Which of 13 films with (10-10) faces has a surface energy of 2.54 J/m², within 0.10 J/m²? We answer this one candidate at a time. Each calculation uses MACE-MPA-0 in MACE.

From earlier calculations we have the following mean nearest-neighbour distances.

\begin{tabular}{lrrr}
\hline
candidate & crystal structure & film & mean nearest-neighbour distance (Å) \\
\hline
AlNi(10-10) & R-3m & 5.5 Å & 2.407 \\
In6Sb3AsP2(10-10) & P31m & 13.4 Å & 2.642 \\
TaN(10-10) & NiAs type & 10.2 Å & 2.173 \\
ZrOs2(10-10) & P6\_3/mmc & 9.0 Å & 2.652 \\
HfTi2N3(10-10) & P-3m1 & 8.0 Å & 2.042 \\
Co2NiSi6(10-10) & P-3m1 & 13.1 Å & 2.290 \\
CuAu5Sn6(10-10) & P-3m1 & 3.8 Å & 2.756 \\
HfTi2CN2(10-10) & P-3m1 & 8.0 Å & 2.055 \\
HgTe(10-10) & wurtzite & 12.0 Å & 2.827 \\
MnZnTe2(10-10) & P-3m1 & 7.1 Å & 2.767 \\
Cu3AuSn4(10-10) & P-3m1 & 7.2 Å & 2.617 \\
Mn3Ir(10-10) & P6\_3/mmc & 13.4 Å & 2.507 \\
MgS(10-10) & wurtzite & 10.5 Å & 2.403 \\
\hline
\end{tabular}

The choice rests on earlier results for films with (10-10) faces. There, a larger mean nearest-neighbour distance mostly comes with a lower surface energy.

The search begins with CuAu5Sn6(10-10). It gives 0.42 J/m². The value falls short of the target. We pick a smaller mean nearest-neighbour distance. TaN(10-10) has 2.173 Å and yields 1.89 J/m². The value is too low. We choose HfTi2N3(10-10), whose mean nearest-neighbour distance is smaller, at 2.042 Å. It returns 2.53 J/m². This crystal is the one we were looking for. The search ends.